The aim is to find, among 8 crystals of space group P2_1/c, one with a formation energy of -0.3011 eV/atom within 0.0700 eV/atom. Candidates are calculated one by one using PBEsol in Quantum ESPRESSO 7.5. Below, the candidates are listed together with their mean atomic mass, which is known beforehand.

```
candidate  mean atomic mass (u)
CsHSO4                     32.9
WO3                        58.0
MnTeSe                     87.2
RbAuBr4                   100.3
WMoO4                      57.3
WS3                        70.0
WSe3                      105.2
PdPtSe4                   102.9
```

The choice of candidate is guided by earlier results for crystals of space group P2_1/c: in these, the mean atomic mass and formation energy mostly rise together, so a higher mean atomic mass points to a higher formation energy.

The search starts with WO3. Its formation energy comes out at -2.1873 eV/atom. The result lies below the target. We therefore move to a higher mean atomic mass and try WSe3 (105.2 u), which gives -0.0673 eV/atom. The last two results, joined by a straight line, indicate a mean atomic mass of around 100.0 u. The closest candidate still available is RbAuBr4 (100.3 u). Its result is -0.8930 eV/atom. A linear estimate from the last two results suggests a mean atomic mass of roughly 103.8 u. The nearest remaining candidate is PdPtSe4, at 102.9 u, which yields -0.2661 eV/atom. With this result inside the tolerance, the crystal sought has been found.